To identify which of 11 crystals of space group F-43m that contain oxygen reaches a longitudinal speed of sound of 8.1 km/s, within 0.2 km/s, the candidates are calculated in turn with r2SCAN in the unnamed plane-wave code.

For each candidate, the mean nearest-neighbour distance from earlier calculations is shown in the table.

<table>
<tr><th>candidate</th><th>mean nearest-neighbour distance (Å)</th></tr>
<tr><td>TiSiO4</td><td>1.648</td></tr>
<tr><td>Mg4SiGeO8</td><td>1.812</td></tr>
<tr><td>Mg4HfSiO8</td><td>1.868</td></tr>
<tr><td>MgIn4CdO8</td><td>2.132</td></tr>
<tr><td>BaCaAlRuO6</td><td>2.086</td></tr>
<tr><td>BaTaAlPbO6</td><td>2.127</td></tr>
<tr><td>BaSrZrTiO6</td><td>2.163</td></tr>
<tr><td>CsLiCrO4</td><td>1.921</td></tr>
<tr><td>CsLiMoO4</td><td>2.028</td></tr>
<tr><td>MgZnIn4O8</td><td>2.071</td></tr>
<tr><td>CsLiWO4</td><td>2.038</td></tr>
</table>

Earlier results for crystals of space group F-43m that contain oxygen indicate that a larger mean nearest-neighbour distance mostly comes with a lower longitudinal speed of sound, and the candidates are chosen with this in mind. As the first candidate, CsLiCrO4 is calculated, and its longitudinal speed of sound comes out as 4.3 km/s. Too low a value is obtained, so the search moves to a smaller mean nearest-neighbour distance. For TiSiO4, with 1.648 Å, the result is 9.2 km/s. As the value is too high, Mg4SiGeO8 is calculated next, its mean nearest-neighbour distance being larger at 1.812 Å. The result is 9.2 km/s. The result exceeds the target, and a candidate with a larger mean nearest-neighbour distance is therefore chosen, namely Mg4HfSiO8 (1.868 Å). It yields 7.3 km/s. From the results so far and the rule that guided the search, the wanted crystal is expected to have a mean nearest-neighbour distance between 1.812 Å and 1.868 Å. No untried candidate falls in this range, so the search is ended here. The closest result was obtained for Mg4HfSiO8, with 7.3 km/s.